Matching a set Debye temperature among crystals of four elements

The question is which of 15 crystals of four elements reaches a Debye temperature of 504.48 K, within 20.00 K. Candidates are calculated one after another using MACE-MPA-0+D3(BJ) in MACE. The table gives the mean atomic mass of each candidate, known in advance.

```
candidate,structure,mean atomic mass (u)
CsScHf2O6,Amm2,63
Ba2CaTi3O9,P-3m1,40
CsRbSnBr6,F-43m,91
Hf2SiGeO8,I-4,49
AlGaBi2O6,R-3,61
MgZnCdO3,Cmc2_1,42
Zr2HfSnO8,C222,51
LuTaSi2O8,I-4,45
Ge2SnS4O2,P1,47
Ca3Ag3AsP2,P-6,65
LaGaB2O6,R3,33
LaSc4InN6,C2/m,43
LuAlGa2O6,Cm,44
Mg4SiGeO8,F-43m,23
NaAl2AgSe4,I-4,63
```

Earlier results for crystals of four elements show that those with a higher mean atomic mass mostly have a lower Debye temperature. This guides the choice. Starting with MgZnCdO3: 334.49 K. Since the value is too low, Mg4SiGeO8 is tried next for its lower mean atomic mass of 23 u. It gives 799.55 K. Linear estimate from the last two results: a mean atomic mass of about 35 u. Next is LaGaB2O6 (33 u), the closest left, with 379.68 K. LaGaB2O6 gave the closest result, 379.68 K. By the rule guiding the search and the results so far, the wanted crystal needs its mean atomic mass between 23 u and 33 u. No untried candidate is in that window, so the search stops after three runs.